Problem: find the strain along [010] under uniaxial stress at which the volume per atom of GeSn3O8 (Cmmm) reaches 11.23 Å³ within 0.02 Å³. The volume per atom is calculated with rigid-ion Morse in LAMMPS 22 Jul 2025. Only the settings -1, 0, +1 and +2 % can be computed.

Run 1: at 0 %, result 11.28 Å³. It is known that stretching a crystal usually gives it more volume. With the present value too high, the next run uses -1 % and gives 11.20 Å³. The search ends without a setting within the tolerance. The neighbouring settings -1 % and 0 % give results on either side of 11.23 Å³. The nearest result is that of -1 %, 11.20 Å³. A straight line between the two results gives the target at approximately -0.6 %.